The aim is to find the strain along [1-100] under uniaxial stress at which MoSe2 (P6_3/mmc) has a mean nearest-neighbour distance of 2.522 Å (within 0.001 Å), using PBE+D3(BJ) calculations carried out with VASP. Runs are restricted to -2.25, -1.5, -0.75 and 0 %.

At 0 %, the initial value is 2.528 Å.

Because stretching a crystal usually moves its atoms apart, a result that is too high points to -0.75 % as the next setting. That run gives 2.522 Å.

That is close enough to 2.522 Å, and the search concludes after two runs.